Which of 14 films that contain tin gives an ionisation energy of 4.31 eV? We accept results within 0.05 eV. Calculations use PBEsol in the unnamed plane-wave code, one candidate at a time. Earlier calculations give the band gap of each candidate. The table below lists them.

```json
[
  {"candidate": "Si2Ge3Sn(11-20)", "crystal structure": "P3m1", "film": "4.0 Å, H-capped", "band gap (eV)": 1.947},
  {"candidate": "GeSnSeS(11-20)", "crystal structure": "R3m", "film": "4.0 Å", "band gap (eV)": 1.094},
  {"candidate": "GeSn4Te5(100)", "crystal structure": "I4", "film": "19.7 Å", "band gap (eV)": 0.446},
  {"candidate": "Ca2SnO4(100)", "crystal structure": "Pbam", "film": "14.3 Å", "band gap (eV)": 1.845},
  {"candidate": "Si2Sn(101)", "crystal structure": "I4_1/amd", "film": "12.0 Å, H-capped", "band gap (eV)": 0.492},
  {"candidate": "Ge3SnTe2Se2(010)", "crystal structure": "Cm", "film": "10.3 Å", "band gap (eV)": 0.497},
  {"candidate": "Si3Ge2SnC2(11-20)", "crystal structure": "P3m1", "film": "3.6 Å", "band gap (eV)": 0.936},
  {"candidate": "Ge2Sn(11-20)", "crystal structure": "P3m1", "film": "4.2 Å, H-capped", "band gap (eV)": 1.558},
  {"candidate": "Ba2SnPbO6(100)", "crystal structure": "I4/m", "film": "5.9 Å", "band gap (eV)": 1.119},
  {"candidate": "Ge4Sn2Te3Se3(010)", "crystal structure": "Cm", "film": "6.3 Å", "band gap (eV)": 0.502},
  {"candidate": "SnPb3O6(11-20)", "crystal structure": "R-3", "film": "8.9 Å", "band gap (eV)": 0.841},
  {"candidate": "Si3GeSn2C4(11-20)", "crystal structure": "R3m", "film": "3.4 Å", "band gap (eV)": 0.774},
  {"candidate": "SnPbO3(110)", "crystal structure": "Cmcm", "film": "12.4 Å", "band gap (eV)": 1.679},
  {"candidate": "Cd2SiSnP4(100)", "crystal structure": "I-4", "film": "14.4 Å", "band gap (eV)": 0.930}
]
```

The choice is guided by earlier results for films that contain tin. They show that a larger band gap mostly comes with a higher ionisation energy.

1. First up is SnPbO3(110), with an ionisation energy of 5.59 eV.
2. The result is above the target. The next candidate should have a smaller band gap. We take GeSn4Te5(100), whose band gap is 0.446 eV, and get 4.33 eV.

This crystal matches the target within the tolerance. The search is done.